# Screening crystals of three elements for a prescribed density

Among 8 crystals of three elements, one is to be found whose density equals 3.926 g/cm³ within a tolerance of 0.200 g/cm³. The candidates are calculated one after another, with SevenNet-0 in SevenNet 0.13.0.

The following table gives the known mean atomic mass of every candidate.

```
candidate              mean atomic mass (u)
Zr2HfO6 (P-3m1)                        50.8
ScBiO3 (R3m)                           60.4
CaAlF5 (C2/c)                          23.2
Zr3SiO8 (Pmmm)                         35.8
MgCO3 (Pnma)                           16.9
ZrSi3C4 (P3m1)                         27.9
InAuPd (half-Heusler)                 139.4
TiVO4 (C2/c)                           27.1
```

Earlier results for crystals of three elements show that those with a higher mean atomic mass mostly have a higher density. This is used to guide the choice of the next candidate.

1. A first calculation is made for ScBiO3, giving 6.657 g/cm³.
2. The value lies above the target. A candidate with a lower mean atomic mass is therefore needed, and CaAlF5, with 23.2 u, is calculated, giving 2.826 g/cm³.
3. A straight line through the last two results puts the target at a mean atomic mass of about 33.9 u. Of the remaining candidates, Zr3SiO8 comes nearest (35.8 u), and it gives 5.657 g/cm³.
4. The linear estimate from the last two results is a mean atomic mass of about 28.1 u. Since ZrSi3C4, at 27.9 u, is the closest candidate remaining, it is calculated next, giving 3.927 g/cm³.

The crystal sought has thus been found, after four runs.